## Matching a chosen elastic constant C11 within crystals that contain lutetium

The question is which of 13 crystals that contain lutetium has an elastic constant C11 of 211.8 GPa, to within 10.0 GPa. The elastic constant C11 is calculated for one candidate at a time with MACE-MPA-0 in MACE.

From earlier work, the mean nearest-neighbour distance of each candidate is as follows.

<table>
<tr><th>candidate</th><th>structure</th><th>mean nearest-neighbour distance (Å)</th></tr>
<tr><td>Lu3Sb2S</td><td>P-3m1</td><td>2.8986</td></tr>
<tr><td>LiLu4AlTe8</td><td>F-43m</td><td>2.7960</td></tr>
<tr><td>LuScAlInO6</td><td>R3</td><td>2.0131</td></tr>
<tr><td>LuY3Zr4Hf8</td><td>P-6m2</td><td>3.1696</td></tr>
<tr><td>Lu2O3</td><td>P-3m1</td><td>2.2158</td></tr>
<tr><td>LuInN2</td><td>P4/mmm</td><td>2.3528</td></tr>
<tr><td>LuPdGe</td><td>P6_3mc</td><td>2.6904</td></tr>
<tr><td>LuSc2N3</td><td>P-3m1</td><td>2.2895</td></tr>
<tr><td>LuScAl2O6</td><td>Fm-3m</td><td>1.9742</td></tr>
<tr><td>Lu2Ti2O7</td><td>Fd-3m</td><td>2.0189</td></tr>
<tr><td>Lu2ScAlO6</td><td>P-6m2</td><td>2.0096</td></tr>
<tr><td>LuAl2BO6</td><td>R32</td><td>1.6967</td></tr>
<tr><td>Lu2SeO2</td><td>P-3m1</td><td>2.3566</td></tr>
</table>

Earlier results for crystals that contain lutetium show that those with a larger mean nearest-neighbour distance mostly have a lower elastic constant C11, which guides the choice here.

Starting with LuY3Zr4Hf8: 137.5 GPa. As the result is below the target, the next candidate should have a smaller mean nearest-neighbour distance. Lu3Sb2S, at 2.8986 Å, comes out at 115.5 GPa. Lu3Sb2S does not follow the rule of thumb: its result is further from the target. Mean nearest-neighbour distance alone is not enough to guide the choice, and we go on. Since that is too low, LuPdGe is run next for its smaller mean nearest-neighbour distance (2.6904 Å). It gives 188.3 GPa. Too low. Moving to a smaller mean nearest-neighbour distance, we try Lu2SeO2 (2.3566 Å), which gives 207.8 GPa. This crystal is the one sought, and the search ends.